Target: a band gap of 2.560 eV, within 0.100 eV. The candidates are 11 crystals of space group R-3. Their band gap is calculated one by one with PBEsol in ABINIT. All structures had first been relaxed with PBE.

The table below gives the known mean atomic mass of each candidate.

```
candidate  mean atomic mass (u)
LiNbO3                     29.6
TaAg2SbO6                  61.4
Li8PbO6                    23.9
Al2O3                      20.4
BaTiO3                     46.6
MgTiO3                     24.0
AlGaO3                     28.9
Li8HfO6                    22.0
MgGeO3                     29.0
MgSiO3                     20.1
AlGaF6                     26.3
```

The candidates are crystals of space group R-3. For such crystals of space group R-3, earlier results link a higher mean atomic mass with a smaller band gap in most cases. The choice relies on this link.

MgGeO3 is calculated first. Its band gap is 3.591 eV.

The result is above the target. So a crystal with a higher mean atomic mass comes next: BaTiO3, at 46.6 u. It yields 3.509 eV.

Too high. The next pick is TaAg2SbO6, whose mean atomic mass is higher, at 61.4 u. The result is 1.480 eV.

In total, three runs were made. None produced the wanted crystal. Judging by the results and the guiding rule, the mean atomic mass sought lies between 46.6 u and 61.4 u. No remaining candidate has a mean atomic mass in that span. The closest value, 3.509 eV, belongs to BaTiO3.